The aim here is to find the share of In replaced by Al at which the lattice parameter b of GaIn4As2P3 (Cm) reaches 3.9518 Å, within 0.0100 Å. This is done with calculations using MACE-MPA-0 in MACE. Only a fixed set of settings is available for the runs, namely 0, 25, 50, 75 and 100 %.

At 50 %, the first calculation gives 4.0765 Å. The value is above the target. Since a single run does not show the direction, a second run at 0 % is needed, and it gives 4.2272 Å.

Drawing a straight line through the last two results puts the target at about 91 %. The closest available setting is 100 %, and there the value is 3.9472 Å. This meets the target of 3.9518 Å within the tolerance, and the search ends.